A crystal with a set longitudinal speed of sound among crystals that contain calcium

The aim is to find, among 11 crystals that contain calcium, one with a longitudinal speed of sound of 4.7 km/s, within 0.1 km/s. Candidates are calculated one by one with PET-MAD-S 1.6+D3(BJ) in UPET.

The candidates and their known mean atomic masses:

```
candidate            structure  mean atomic mass (u)
CaMoN2                P6_3/mmc                 41.01
CsRb4Ca2As3             I4/mmm                 77.97
RbCaF3        cubic perovskite                 36.51
CaS                  rock salt                 36.07
Ca4CBr4                 I4/mmm                 54.66
Ca4Se3S                  Pm-3m                 53.66
Ca2NF                    P-3m1                 28.29
SrCa2AsN                P4/mmm                 51.34
K2Ca2BrCl5                Cmmm                 41.55
BaSrCa2N2Cl2               R3m                 50.50
Ca2SeS                  P4/mmm                 47.80
```

For crystals that contain calcium, earlier results show mean atomic mass and longitudinal speed of sound mostly moving in opposite directions. A higher mean atomic mass therefore points to a lower longitudinal speed of sound. The first run, on CaS, yields 6.7 km/s. The value exceeds the target, which points to a higher mean atomic mass. Ca4Se3S, with 53.66 u, gives 5.3 km/s. A higher mean atomic mass should lower the result, so Ca4CBr4 (54.66 u) follows and gives 4.7 km/s. That matches the target of 4.7 km/s, so this is the crystal sought. The search ends after three runs.